Sought is a crystal among 10 crystals that contain germanium whose formation energy lies within 0.080 eV/atom of -1.854 eV/atom. Calculations use PBE in CP2K, one candidate after another. From earlier calculations, the candidates have the volumes per atom shown in the table.

\begin{tabular}{lrr}
\hline
candidate & structure & volume per atom (Å³) \\
\hline
Si3Ge4Sn & P-43m & 23.826 \\
SiGe7 & R3 & 21.768 \\
NiGe & zinc blende & 19.057 \\
TaMoSi3Ge & Amm2 & 14.613 \\
NiRuGe2 & Pmn2\_1 & 14.675 \\
ZrHfGe2O8 & I-4 & 10.642 \\
TaSiGe2 & P-4m2 & 24.042 \\
Si8GeSn6C & Amm2 & 24.384 \\
CoPtSiGe & P4mm & 14.003 \\
Si2GeSnO8 & Pmmm & 9.710 \\
\hline
\end{tabular}

To choose the next candidate, use the trend seen earlier for crystals that contain germanium: those with a larger volume per atom mostly have a higher formation energy.

First comes CoPtSiGe. Its formation energy is -0.251 eV/atom. Too high. Next is Si2GeSnO8, chosen for its smaller volume per atom of 9.710 Å³, and it gives -1.816 eV/atom. Since this result meets the target within the tolerance, this crystal is the answer.